Runs with PBEsol in VASP are used to find the pressure at which the density of TaVS5 (I4mm) equals 3.19 g/cm³ within 0.01 g/cm³. Calculations are available only at the following settings: 0, 1, 2, 3 and 4 GPa.

We start at 0 GPa and obtain 3.01 g/cm³. So far the result is too low. It is known that pressure raises the density. The search therefore continues with 1 GPa and obtains 3.06 g/cm³. Drawing a straight line through the last two results puts the target near 3.6 GPa. At the nearest setting, 4 GPa, the result is 3.25 g/cm³. The last two runs, joined by a straight line, point to about 3.1 GPa. The run at 3 GPa, the nearest setting, gives 3.18 g/cm³. The search is complete, since the result now meets the target of 3.19 g/cm³ within the tolerance. It used four runs.

All runs from this section are collected in the following table in the order they were carried out.

\begin{tabular}{lr}
\hline
pressure (GPa) & density (g/cm³) \\
\hline
0 & 3.01 \\
1 & 3.06 \\
4 & 3.25 \\
3 & 3.18 \\
\hline
\end{tabular}